The aim of this search is to identify, among 13 phosphorus-doped crystals, one whose substitution energy equals -3.8 eV to within 0.1 eV. Each candidate was calculated individually with MACE at the MACE-MPA-0 level.

Each candidate's change in volume per atom is already known from earlier calculations, and the values are tabulated as follows.

| candidate | crystal structure | defect | change in volume (%) |
|---|---|---|---|
| Al3GaIn2N6 | P3m1 | P-doped, cell of 36 atoms | 3.9 |
| GeSn | R3m | P-doped, cell of 30 atoms | -0.3 |
| Mg2As2O7 | C2/m | P-doped, cell of 33 atoms | -2.5 |
| Si3Ge11 | R3m | P-doped, cell of 42 atoms | -0.4 |
| Ga2Ag2Te3S | C2 | P-doped, cell of 32 atoms | -2.2 |
| Hf2S | P6_3/mmc | P-doped, cell of 24 atoms | 0.3 |
| Si3Ge7 | R3m | P-doped, cell of 30 atoms | -0.6 |
| Cd5S4O | I-4m2 | P-doped, cell of 30 atoms | 0.3 |
| Cd6SeS5 | P-3m1 | P-doped, cell of 36 atoms | 0.1 |
| CoS2 | Pa-3 | P-doped, cell of 24 atoms | 0.2 |
| ZnGa2O4 | spinel | P-doped, cell of 28 atoms | 4.1 |
| Sc2ZrAs2Se2 | Pmmm | P-doped, cell of 28 atoms | -0.4 |
| ZrAs | P6_3/mmc | P-doped, cell of 32 atoms | -0.6 |

Among phosphorus-doped crystals, a larger change in volume per atom has in earlier results mostly gone with a higher substitution energy. The selection of candidates was guided accordingly.

The calculation for P-doped Hf2S, the first candidate, gives 0.7 eV. Since the result is too high, a candidate with a smaller change in volume per atom was selected, namely P-doped Mg2As2O7 (-2.5 %), which gives -3.9 eV. This is the crystal sought, identified after two runs.